Calculations with PBE in VASP were used to determine the strain along [100] under uniaxial stress at which the volume per atom of PtSi2SnC2 (Imm2) reaches 14.551 Å³, within 0.010 Å³. No settings other than -1, 0, +1 and +2 % were considered in the calculations.

The first run, at 0 %, gives 14.357 Å³. The next run used +1 %, which gave 14.455 Å³. This setting was chosen on the side indicated by physics, since stretching a crystal usually gives it more volume and the preceding value was too low. The target is estimated at about +2.0 % by a straight line through the two latest runs. The nearest setting that can be used is +2 %, and it gives 14.551 Å³. This value lies within the tolerance, so the search was concluded after three runs.